## Setting the volume per atom of Hg4Se3S (P3m1) by varying the biaxial strain in the (0001) plane

We look for the biaxial strain in the (0001) plane that brings the volume per atom of Hg4Se3S (P3m1) to 26.6 Å³, allowing a tolerance of 0.1 Å³. The calculations use Stillinger-Weber in LAMMPS 22 Jul 2025. Since calculations could be done at -2.4, -1.2, 0, +1.2 and +2.4 % only, the question must be answered among these values.

Starting at 0 %, we find 27.3 Å³. With the value too high, the relevant fact is that stretching a crystal usually gives it more volume. Accordingly the next run uses -2.4 %, giving 26.6 Å³. The result is therefore acceptable and no further runs are needed.